### A wanted mean nearest-neighbour distance sought among crystals of two elements

Which of 10 crystals of two elements has a mean nearest-neighbour distance of 2.6583 Å, within 0.0200 Å, is determined with rev-vdW-DF2 in CP2K, the mean nearest-neighbour distance being calculated for one candidate at a time.

The mean atomic mass of each candidate is already known and is listed below.

```
candidate,structure,mean atomic mass (u)
Bi8Se9,R-3m,140.15
YAu2,I4/mmm,160.95
PbC3,P-4m2,60.81
GePb,wurtzite,139.91
TlSe,I4/mcm,141.68
LaN,rock salt,76.46
AlP,zinc blende,28.98
BaTe,rock salt,132.47
SiSn,wurtzite,73.40
SrAg5,P6/mmm,104.50
```

The choice is guided by earlier results for crystals of two elements, in which those with a higher mean atomic mass mostly have a larger mean nearest-neighbour distance. A mean nearest-neighbour distance of 2.9703 Å is obtained for the first candidate, Bi8Se9. The value lies above the target. The next candidate, SrAg5, has a lower mean atomic mass (104.50 u) and yields 2.9243 Å. Too high a value is obtained, so the search moves to a lower mean atomic mass. For LaN, with 76.46 u, the result is 2.6561 Å. The crystal sought is thus found after three runs.